The hunt for a set substitution energy among fluorine-doped crystals that contain oxygen

Which of 12 fluorine-doped crystals that contain oxygen has a substitution energy of 1.34 eV, within 0.05 eV? Calculations with PBEsol in GPAW, one candidate at a time, can find out.

Previous calculations supply the distance to the site's neighbours for all of the candidates, collected here.

| candidate | crystal structure | defect | mean distance to neighbours (Å) |
|---|---|---|---|
| CdO | rock salt | F-doped, cell of 32 atoms | 2.43 |
| MgZn5O6 | P3m1 | F-doped, cell of 36 atoms | 2.17 |
| ScAlCu2O4 | P-3m1 | F-doped, cell of 32 atoms | 1.94 |
| TiSi3O8 | Immm | F-doped, cell of 36 atoms | 1.99 |
| Mg3Zn5O8 | Pm | F-doped, cell of 32 atoms | 2.17 |
| GeO2 | Pnnm | F-doped, −1% biaxial strain in the (100) plane, cell of 24 atoms | 2.06 |
| HfSnO4 | Cmmm | F-doped, cell of 24 atoms | 2.25 |
| CdH2O2 | – | F-doped, sheet, cell of 35 atoms | 0.95 |
| SiGeN2O | Cc | F-doped, cell of 30 atoms | 2.06 |
| MgZn3O4 | P3m1 | F-doped, cell of 32 atoms | 2.15 |
| Ge2N2O | Cmc2_1 | F-doped, cell of 30 atoms | 1.96 |
| La2O3 | P-3m1 | F-doped, +1.5% biaxial strain in the (0001) plane, cell of 30 atoms | 2.81 |

Among fluorine-doped crystals that contain oxygen, a larger distance to the site's neighbours has mostly gone together with a lower substitution energy in earlier results, and that pattern guides the search. Starting with F-doped HfSnO4, the calculation gives 0.57 eV. To bring the value up, a crystal with a smaller distance to the site's neighbours is chosen: F-doped ScAlCu2O4, at 1.94 Å. It gives 1.55 eV. Going by a straight line through the last two results, the target should sit at a distance to the site's neighbours of about 2.01 Å. Next comes F-doped TiSi3O8 (1.99 Å), giving 0.48 eV. Since the value is below the target, F-doped Ge2N2O follows, its distance to the site's neighbours of 1.96 Å being smaller. It returns 1.37 eV. That matches the target of 1.34 eV, so this crystal is the one sought.